There are 10 candidates, all crystals of space group Imm2. The goal is a maximum zone-centre phonon frequency without LO shift of 779.1 cm⁻¹, with a tolerance of 20.0 cm⁻¹. Calculations use PET-OMat-S in UPET, one crystal at a time. Earlier calculations supply the volume per atom for each candidate. The table below gives them.

| candidate | volume per atom (Å³) |
|---|---|
| TiNbCrN3 | 9.88 |
| HfTaNbC3 | 11.68 |
| Mn2HgS3 | 23.68 |
| HfCrN2 | 10.54 |
| ZrVMoN3 | 10.72 |
| Ta2Nb2VC5 | 10.94 |
| NiPtRuSi6 | 14.90 |
| Mg3Pb2SeS4 | 28.46 |
| TiTaVGe3 | 17.16 |
| AlIn2SbP2 | 27.48 |

Among crystals of space group Imm2, a larger volume per atom mostly goes with a lower maximum zone-centre phonon frequency without LO shift. Earlier results show this. The choice of candidate follows it.

The first candidate is AlIn2SbP2. Its maximum zone-centre phonon frequency without LO shift comes out at 354.8 cm⁻¹. The value lies below the target. A candidate with a smaller volume per atom is needed. ZrVMoN3, at 10.72 Å³, gives 789.3 cm⁻¹. This is the crystal sought. The search ends after two runs.